At which thickness of a film with (110) faces does the density of states near the Fermi level of LiAl2Rh (Heusler) reach 0.417 states/eV per atom, within 0.004 states/eV per atom? Calculations with PBEsol in VASP 6.6.1 answer this. We can run at 6.4, 8.5, 10.6 and 12.7 Å and at no other setting.

A first calculation at 8.5 Å yields 0.438 states/eV per atom. This exceeds the target, but a single run cannot show the direction. At 6.4 Å, the second run yields 0.471 states/eV per atom.

That moved away from the target. Going the other way, to 10.6 Å, gives 0.420 states/eV per atom. That matches 0.417 states/eV per atom within tolerance, so the search stops here, after three runs.